This section determines the biaxial strain in the (001) plane that brings the minimum direct gap of BaClF (P4/nmm) to 5.414 eV within 0.006 eV. The calculations use WC in FLEUR. Before these calculations, we relax the crystal structures with PBE. The calculations cover only the settings 0, +0.8, +1.6 and +2.4 %.

A first calculation at 0 % returns 5.303 eV. An extreme setting starts the search, and its result falls short of the target. This leaves candidates on one side only. Among them, +0.8 % comes next and gives 5.340 eV. A straight line through the last two runs reaches the target at about +2.40 %. The nearest available setting is +2.4 %, and it gives 5.418 eV. The result is close enough to the target of 5.414 eV, so no further run is needed.